Dependence of the band gap of ZrPtS4 (P2/m) on biaxial strain in the (100) plane

A series of PBE+D3(BJ) calculations with GPAW was used to identify the biaxial strain in the (100) plane at which the band gap of ZrPtS4 (P2/m) comes to 0.416 eV, within 0.007 eV. Calculations are available only at the following settings: -3, -2, -1 and 0 %.

At 0 %, the calculation gives 0.550 eV. The first run used the extreme setting and returned a value that was too high. This left settings on a single side of it, of which -2 % was tried next. The result was 0.494 eV. The previous change moved the value toward the target without reaching it. Proceeding further, to -3 %, yields 0.413 eV. This agrees with the target of 0.416 eV within the tolerance, and the search ends after three runs.